Selecting from crystals with the spinel structure by minimum direct gap

This search looks through 15 crystals with the spinel structure for a minimum direct gap of 2.574 eV, within 0.200 eV. I ran r2SCAN calculations in the unnamed plane-wave code for one candidate after another. The candidates and their known mean atomic mass are as follows.

| candidate | mean atomic mass (u) |
|---|---|
| Mg2SiO4 | 20.1 |
| Na2MoO4 | 29.4 |
| Mg2TiO4 | 22.9 |
| In2CdO4 | 58.0 |
| MnIn2O4 | 49.8 |
| Al2CoO4 | 25.3 |
| MgAl2O4 | 20.3 |
| Ga2CdO4 | 45.1 |
| CaIn2O4 | 47.7 |
| Na2WO4 | 42.0 |
| MgRh2O4 | 42.0 |
| Zn2SiO4 | 31.8 |
| In2CdS4 | 67.2 |
| Cd2SnO4 | 58.2 |
| MgCo2O4 | 29.5 |

I guide the choice by a trend seen in earlier results for crystals with the spinel structure: those with a higher mean atomic mass mostly have a smaller minimum direct gap.

1. Starting candidate: Mg2TiO4, result 5.003 eV.
2. The result is above the target. Next came Na2WO4, with a higher mean atomic mass of 42.0 u, which gave 5.743 eV.
3. Contrary to the rule of thumb, Na2WO4 lies further from the target. The mean atomic mass is evidently not all that counts, and I went on with further candidates. Since the value exceeds the target, I took Cd2SnO4, whose mean atomic mass is higher at 58.2 u. The result was 0.809 eV.
4. By a linear estimate from the last two results, the target corresponds to a mean atomic mass near 52.4 u. The closest candidate left is MnIn2O4, at 49.8 u. It gave 0.992 eV.
5. The result is below the target. Next came Ga2CdO4, with a lower mean atomic mass of 45.1 u, which gave 2.455 eV.

This is the crystal the search was meant to find, and no further candidates need checking.